Al2GaIn2P5 (Cm): adjusting the biaxial strain in the (001) plane to reach a given density

The task is to find the biaxial strain in the (001) plane at which Al2GaIn2P5 (Cm) has a density of 3.79 g/cm³, to within 0.01 g/cm³, using calculations with MACE-MPA-0 in MACE. Only -3, -2, -1 and 0 % are available as settings for the runs, and any answer must be chosen from among them.

We begin with a run at 0 %, which gives 3.67 g/cm³. Since the value is too low and stretching a crystal usually lowers its density, there is no need to test settings on the other side. The next run, at -1 %, produces 3.71 g/cm³. A straight line through the last two runs reaches the target at about -3.0 %. The nearest available setting is -3 %, and it gives 3.79 g/cm³. The result is within the accepted tolerance, so we can stop.